A search over biaxial strain in the (0001) plane for the wanted density of SiGe2Sn (P3m1)

Which biaxial strain in the (0001) plane brings the density of SiGe2Sn (P3m1) to 4.753 g/cm³? We accept anything within 0.010 g/cm³. To find out, we run PET-OMAD-S in UPET. The catch is that runs exist for 0, +1, +2 and +3 % and for nothing in between.

At 0 %, the first run gives 4.904 g/cm³. The value came out too high. What we know is that stretching a crystal usually lowers its density. So +1 % is the sensible next step. It gives 4.831 g/cm³.

A linear estimate from the last two points puts the target near +2.1 %. We run at +2 %, the closest available setting. That gives 4.759 g/cm³. That result falls inside the tolerance. The search ends here, with three runs in total.